Finding the biaxial strain in the (001) plane at which Mg4Te2SeS (P-42m) reaches a target strain normal to the plane

At which biaxial strain in the (001) plane does the strain normal to the plane of Mg4Te2SeS (P-42m) reach -1.46 %, within 0.10 %? I answer this with PBEsol calculations in VASP 6.6.1. I can run calculations only at the following settings: -1, -0.5, +0.5 and +1 %.

Run one, at +0.5 %: -0.76 %. Result so far: too high. It is known that a crystal that is stretched in a plane usually gets thinner across it, which points to +1 %. That run gives -1.53 %. It matches the target of -1.46 % within the tolerance. Search complete.